**Which biaxial strain in the (0001) plane gives the wanted strain normal to the plane for LiFe6Ge4 (R-3m)**

At which biaxial strain in the (0001) plane does the strain normal to the plane of LiFe6Ge4 (R-3m) equal -0.701 %, within 0.090 %? Calculations with PBEsol in GPAW 26.7.0 settle it. Only -1.5, -0.75, +0.75 and +1.5 % can be used. Other settings are not available for runs.

The first run is at +0.75 %. It gives -0.452 %. So far the result is too high. Since a crystal that is stretched in a plane usually gets thinner across it, the search moves to +1.5 %. That run gives -0.746 %. This is within the tolerance. The search ends.